Which share of Co replaced by Ir gives AlCo (CsCl type) the wanted bulk modulus

This search finds the share of Co replaced by Ir that gives AlCo (CsCl type) a bulk modulus of 178.97 GPa, within 2.00 GPa. Each run is a PET-OMAD-S calculation in UPET. No setting other than 0, 33.3, 66.7 and 100 % can be run.

A first calculation at 33.3 % returns 195.72 GPa.

Above the target, and with one run the way to go is unclear. The run at 66.7 % gives 211.59 GPa.

The last step went the wrong way. The next run, on the other side at 0 %, gives 180.03 GPa.

The value falls within the tolerance, and no further runs are needed.

All runs described above are listed below in the order they were made.

```
share replaced (%)  bulk modulus (GPa)
33.3                            195.72
66.7                            211.59
0                               180.03
```